I wanted the biaxial strain in the (001) plane at which Co2NiPtSi4 (Pm) has a mean nearest-neighbour distance of 2.303 Å, to within 0.001 Å. To find it, I ran PBE in SIESTA. The only settings available for runs are -1.5, -1, -0.5 and 0 %.

At 0 % the result is 2.312 Å.
The result so far is too high. Since stretching a crystal usually moves its atoms apart, I moved to -0.5 %, which gives 2.309 Å.
Drawing a straight line through the last two results puts the target near -1.50 %. So next is -1.5 %, giving 2.303 Å.
This lies within the tolerance, which ends the search after three runs.

For reference, I have collected all of these runs below in the order I ran them.

| strain (%) | mean nearest-neighbour distance (Å) |
|---|---|
| 0 | 2.312 |
| -0.5 | 2.309 |
| -1.5 | 2.303 |